**Lattice parameter c of LiTaO3 (R3c) as a function of share of Ta replaced by Nb**

At which share of Ta replaced by Nb does the lattice parameter c of LiTaO3 (R3c) reach 13.780 Å, within 0.001 Å? We answer this with PBEsol calculations in VASP 6.6.1. The accessible settings are restricted to 0, 25, 50 and 75 %.

The first run, at 50 %, gives 13.794 Å.

This is too high, and one run does not show the direction, so a second run follows at 0 %. It gives 13.780 Å.

After two runs, the result at 0 %, 13.780 Å, matches the target.